# Finding the biaxial strain in the (110) plane that gives ZnHg4Te5 (I-4m2) a target mean nearest-neighbour distance

The target is a mean nearest-neighbour distance of 2.830 Å (within 0.001 Å) for ZnHg4Te5 (I-4m2). Calculations with PBE in Quantum ESPRESSO locate the required biaxial strain in the (110) plane. Runs are available at 0, +0.75, +1.5 and +2.25 % and at no intermediate values.

The first run, at +1.5 %, gives 2.840 Å. Because stretching a crystal usually moves its atoms apart, a result that is too high points to +0.75 % as the next setting. This run gives 2.834 Å. A straight line through the last two runs reaches the target near +0.25 %. The nearest available setting, 0 %, gives 2.830 Å. Since this matches the target of 2.830 Å within the tolerance, no further runs are needed.